Which biaxial strain in its plane brings the density of states near the Fermi level of ReWSe3S (single layer) to 0.38 states/eV per atom? We accept anything within 0.01 states/eV per atom. To find out, we run PBEsol in VASP. Nothing between the listed points is computed. The available settings are -1.5, 0, +1.5 and +3 %.

The first run is at +1.5 %. It gives 0.46 states/eV per atom. The value is above the target. We do not yet know the direction, so the next run is at +3 %. That gives 0.53 states/eV per atom. From a straight line through the last two runs, the target sits at roughly -0.2 %. Running at 0 %, the closest option, gives 0.41 states/eV per atom. We moved toward the target but stopped short. The next run is at -1.5 %, further on. That gives 0.38 states/eV per atom. This meets the target 0.38 states/eV per atom within the tolerance. No more runs are needed.

All the runs are collected in the table that follows. The order is the order in which they were made.

\begin{tabular}{lr}
\hline
strain (\%) & DOS within 0.2 eV of the Fermi level (states/eV per atom) \\
\hline
1.5 & 0.46 \\
3 & 0.53 \\
0 & 0.41 \\
-1.5 & 0.38 \\
\hline
\end{tabular}